Screening films with (11-20) faces that contain carbon by electron affinity

Which of these 12 films with (11-20) faces that contain carbon reaches an electron affinity of 4.2 eV? A miss of up to 0.1 eV is allowed. We compute the electron affinity of one candidate after another, using PBE in CP2K. Before these calculations, each crystal structure had been relaxed with PBEsol.

From earlier calculations we have the band gap of all candidates. The table lists them.

\begin{tabular}{lrrr}
\hline
candidate & crystal structure & film & band gap (eV) \\
\hline
Ga4C3(11-20) & R-3m & 8.4 Å & 0.41 \\
ZrSiC2(11-20) & P6\_3mc & 8.4 Å & 0.27 \\
VGaC2(11-20) & P6\_3mc & 8.2 Å & 0.54 \\
WSiC2(11-20) & P3m1 & 7.7 Å & 0.00 \\
TaSi3C4(11-20) & P3m1 & 6.3 Å & 0.52 \\
SnC(11-20) & wurtzite & 3.6 Å, H-capped & 3.98 \\
SnGeSiC(11-20) & P3m1 & 3.7 Å & 0.73 \\
Si2Ge5C(11-20) & P3m1 & 7.5 Å & 0.37 \\
TiSiC2(11-20) & P6\_3mc & 6.4 Å & 0.84 \\
SiGe2C(11-20) & P3m1 & 7.0 Å & 0.27 \\
Y2SeC(11-20) & – & 7 Å, Se at the surface & 0.78 \\
HfSiC2(11-20) & R3m & 9.8 Å & 0.82 \\
\hline
\end{tabular}

Earlier results for films with (11-20) faces that contain carbon show a pattern. Those with a larger band gap mostly have a smaller electron affinity. This guides our choice. The first candidate is HfSiC2(11-20). Its electron affinity comes out at 2.9 eV. That is too low. So we pick a crystal with a smaller band gap: WSiC2(11-20), whose band gap is 0.00 eV. It gives 4.7 eV. A larger band gap should bring the value down. So we try VGaC2(11-20), at 0.54 eV. The result is 3.9 eV. Drawing a straight line through the last two results suggests a band gap of about 0.34 eV. Next is Si2Ge5C(11-20), which comes nearest with 0.37 eV. It returns 4.2 eV. With 4.2 eV, Si2Ge5C(11-20) is on target. We needed four runs.